## Search among films that contain gallium for a target ionisation energy

LDA calculations in GPAW are run one candidate at a time to find which of 14 films that contain gallium has an ionisation energy of 5.1 eV, within 0.1 eV. Relaxation of the structures had been done with PBEsol in advance. Earlier calculations give the band gap for each candidate, as listed below.

| candidate | crystal structure | film | band gap (eV) |
|---|---|---|---|
| Ga2O3(100) | C2/m | 11.9 Å | 2.2 |
| Al2Ga2In2Sb3As3(10-10) | – | 7 Å, Sb at the surface | 0.2 |
| Ga2HgSe2(010) | C2/m | 9.3 Å | 0.7 |
| GaIn3N4(10-10) | – | 12 Å, Ga at the surface | 0.4 |
| GaBSO2(010) | Ima2 | 18.0 Å | 1.1 |
| Al2GaP3(010) | Imm2 | 17.4 Å | 1.1 |
| AlGaSbAs(11-20) | – | 8 Å, Sb at the surface | 0.4 |
| AlGa2P3(100) | Imm2 | 3.9 Å | 1.9 |
| Ga2SbAs(11-20) | R3m | 8.3 Å | 0.7 |
| Ga3AsP2(100) | Cmc2_1 | 17.5 Å | 1.2 |
| GaIn2Sb3(100) | I-4m2 | 9.0 Å | 0.5 |
| Ga2In2Sb3P(11-20) | – | 9 Å, P at the surface | 1.0 |
| AlGaInSb3(11-20) | P3m1 | 8.9 Å | 0.7 |
| Ga2InP3(100) | Imm2 | 7.9 Å | 1.2 |

In earlier results for films that contain gallium, crystals with a larger band gap mostly show a higher ionisation energy, and the candidates are chosen accordingly. Starting with Ga2InP3(100), the ionisation energy comes out as 5.4 eV. Ga2In2Sb3P(11-20) follows, as its band gap of 1.0 eV is smaller and the last result was too high. The result is 5.1 eV. This is within the tolerance of the target, so this crystal is the one sought.